We look for a transverse speed of sound of 2.9 km/s, within 0.1 km/s, among 15 crystals of space group P4/mmm. Each candidate is calculated in turn with r2SCAN in the unnamed code. The table below gives the known mean atomic mass of each candidate.

| candidate | mean atomic mass (u) |
|---|---|
| Al6Cu3PtRu2 | 62.5 |
| MgZr2IN3 | 53.7 |
| AgRh3 | 104.2 |
| TaVW2 | 149.9 |
| Sc2InN3 | 41.1 |
| KLaSn2O6 | 51.1 |
| VAg3 | 93.6 |
| Y2Sc5InN8 | 39.3 |
| HfTaNb2C4 | 74.2 |
| Cs2TaNbO6 | 63.6 |
| TiAgIr2 | 135.0 |
| NbWSi4 | 64.8 |
| Pb2SeS | 131.4 |
| Li5ZrAs2N | 32.2 |
| Ta3AlRu2 | 128.7 |

The choice is guided by a trend seen earlier for crystals of space group P4/mmm. Those with a higher mean atomic mass mostly show a lower transverse speed of sound. We start with TaVW2. Its transverse speed of sound comes out as 2.1 km/s. Since the value lies below the target, we take Ta3AlRu2, whose mean atomic mass is lower at 128.7 u. Its result is 2.6 km/s. The linear estimate from the last two results is a mean atomic mass of about 116.0 u. The closest remaining candidate is AgRh3 (104.2 u). It gives 2.9 km/s. Since this lies within the tolerance, the search ends with this crystal.